**Finding the biaxial strain in the (0001) plane that gives NbWTeS3 (P3m1) a chosen mean nearest-neighbour distance**

At which biaxial strain in the (0001) plane does the mean nearest-neighbour distance of NbWTeS3 (P3m1) reach 2.486 Å, within 0.001 Å? Calculations with PBE+D3(BJ) in GPAW 26.7.0 answer this. Calculations are available only at -1.6, -0.8, 0, +0.8 and +1.6 %.

At 0 %, the first run gives 2.490 Å.

So far the result is too high, and stretching a crystal usually moves its atoms apart. The search therefore continues with -0.8 %, giving 2.484 Å.

The target of 2.486 Å falls between the results for the adjacent settings -0.8 % and 0 %, and neither is within the tolerance. Interpolation gives about -0.53 %. Of the settings available, -0.8 % is closest, with 2.484 Å.